The task here is to find the biaxial strain in the (001) plane at which the in-plane stress of Si4GeC3 (Pm) comes to -5.4 GPa, within 0.6 GPa. We answer it by calculation with PBEsol in the unnamed plane-wave code. For this question the available settings are -2, -1, +1 and +2 %, and the answer must be drawn from among them.

Starting at -1 %, we find -2.7 GPa. The value so far is too high. Since more stretching needs more tensile stress, the next setting lies on the side that corrects this, and it is -2 %. It gives -5.5 GPa. The target of -5.4 GPa is thus met within the tolerance, and the search ends. For completeness, interpolation between the runs gives about -1.96 % for exactly -5.4 GPa.